Selecting from crystals of space group P1 by transverse speed of sound

This section looks for a crystal among 11 crystals of space group P1 whose transverse speed of sound is 1.77 km/s, within 0.09 km/s. Candidates are calculated one after another with SevenNet-l3i5 in SevenNet 0.13.0. Earlier calculations give the mean nearest-neighbour distance for every candidate, as listed here.

| candidate | mean nearest-neighbour distance (Å) |
|---|---|
| CsAlSiO4 | 1.848 |
| La9Pd5Pt | 2.999 |
| Si16Ge3C | 2.264 |
| TiSi2GeN4O2 | 1.711 |
| Mg4Hf2SiGeN8 | 1.938 |
| Li4Al3GaO8 | 1.840 |
| Al3Ga5Te2Se2S4 | 2.379 |
| Si4GeSnN8 | 1.772 |
| LuYSiGeO7 | 1.790 |
| Mg4SiGe2SnO12 | 1.820 |
| Mg2Zn4CdSnO8 | 2.028 |

Guided by earlier results for crystals of space group P1, the search assumes that a larger mean nearest-neighbour distance mostly means a lower transverse speed of sound.

First in line is Mg4SiGe2SnO12, with a transverse speed of sound of 3.39 km/s. The result exceeds the target. Moving to a larger mean nearest-neighbour distance, the next candidate is Al3Ga5Te2Se2S4 (2.379 Å), which gives 1.82 km/s. That makes it the crystal sought, and the search stops after two runs.